### The mean nearest-neighbour distance of Si3Ge3SnC (Cm) as a function of biaxial strain in the (001) plane

We searched for the biaxial strain in the (001) plane that brings the mean nearest-neighbour distance of Si3Ge3SnC (Cm) to 2.1689 Å within 0.0020 Å, calculating each setting with PET-MAD-S 1.6 in UPET. The available runs are restricted to -1.5, 0, +1.5 and +3 %, and intermediate settings were not computed.

At 0 %, the starting point, the result is 2.1805 Å. The value so far is too high, and since stretching a crystal usually moves its atoms apart, the next run moved to −1.5 %, which gave 2.1680 Å.

The result falls within the tolerance, so no further runs are needed. In total the search took two runs. Interpolated between the calculated points, the value would be exactly 2.1689 Å at around −1.39 %.